# Identification of a crystal with a given change in volume per atom among cadmium-doped crystals

For 11 cadmium-doped crystals, the change in volume per atom is not yet known. The crystal that reaches 0.838 %, within 0.100 %, is located by calculating the candidates successively with PBE in the unnamed code. The table below gives, for each candidate, the distance to the site's neighbours obtained in earlier calculations.

\begin{tabular}{lrrr}
\hline
candidate & crystal structure & defect & mean distance to neighbours (Å) \\
\hline
AlGa5P6 & P3m1 & Cd-doped, cell of 48 atoms & 2.52 \\
InB3Sb2P2 & R3m & Cd-doped, cell of 32 atoms & 2.48 \\
CaSi2 & R-3m & Cd-doped, cell of 24 atoms & 3.01 \\
CrFeO3 & R-3 & Cd-doped, cell of 40 atoms & 2.13 \\
CuInS2 & P6\_3/mmc & Cd-doped, cell of 32 atoms & 2.33 \\
Hg5Te3Se2 & R3m & Cd-doped, cell of 30 atoms & 2.84 \\
NaLaO2 & I4\_1/amd & Cd-doped, cell of 32 atoms & 2.52 \\
LuAl7Au3 & R-3c & Cd-doped, cell of 44 atoms & 2.70 \\
Zn3Ag3Sn2 & Pmm2 & Cd-doped, cell of 32 atoms & 3.00 \\
ZnSb2O4 & P4\_2/mbc & Cd-doped, cell of 28 atoms & 2.30 \\
GaInSbN & R3m & Cd-doped, cell of 28 atoms & 2.17 \\
\hline
\end{tabular}

Earlier results for cadmium-doped crystals show that those with a larger distance to the site's neighbours mostly have a smaller change in volume per atom. This guides the choice of candidates.

The first calculation concerns Cd-doped CuInS2, and the result is 2.139 %.

A larger distance to the site's neighbours is called for, as the last value was too high. For Cd-doped LuAl7Au3, with a distance to the site's neighbours of 2.70 Å, the calculation gives 0.817 %.

This crystal is the one sought, and the search concludes after two runs.